Picking out a crystal of wanted volume per atom from crystals that contain lead

Among 11 crystals that contain lead, we look for a volume per atom of 33.9 Å³ within 0.5 Å³. Candidates are run one after another with PBE in the unnamed code. The candidates and their known mean atomic masses are as follows.

```
candidate   structure  mean atomic mass (u)
RhPb3      Cu3Au type                 181.1
Sn2PbS3            Cm                  90.1
PbSe        NiAs type                 143.1
PbF2           I4/mmm                  81.7
Si3Pb        P6_3/mmc                  72.9
Pb3Se       ReO3 type                 175.1
PbTe2            R-3m                 154.1
Sn5PbS6        P4/mmm                  82.8
SnPb3Se4       I4/mmm                 132.0
PbF2         I4_1/amd                  81.7
Pb3Te2Se         Cmcm                 159.3
```

The choice is guided by earlier results for crystals that contain lead: where the mean atomic mass is higher, the volume per atom is mostly larger as well.

For Pb3Se, the first candidate, the result is 49.3 Å³. With the result too high, we turn to Sn2PbS3, which has a lower mean atomic mass (90.1 u). Result: 26.2 Å³. The value lies below the target. Next is SnPb3Se4, whose mean atomic mass of 132.0 u is higher, and it gives 29.5 Å³. Too low. Moving to a higher mean atomic mass, we try PbTe2 (154.1 u) and get 34.0 Å³. That matches the target of 33.9 Å³, and the search among crystals stops here.